LuAlGa2O6 (Cm): the biaxial strain in the (001) plane that gives a chosen band gap

The question here is the biaxial strain in the (001) plane at which the band gap of LuAlGa2O6 (Cm) comes to 3.966 eV, within 0.050 eV. It is answered by calculations with HSE06@PBE in GPAW. All structures used here had first been relaxed with PBE. Calculations can be done at -3, -1.5, 0, +1.5 and +3 % and at no other setting.

The first run, at 0 %, gives 4.421 eV. With the value too high and the direction unknown after one run, the next run is at +1.5 %. It yields 4.142 eV. A straight line through the two latest results crosses the target near +2.4 %. The closest available setting is +3 %, and it yields 3.869 eV. Since +1.5 % and +3 % are neighbours and their results bracket 3.966 eV without either falling within the tolerance, the search stops here. Of the two, +3 % is closer, at 3.869 eV, and a straight line between them meets the target at about +2.5 %.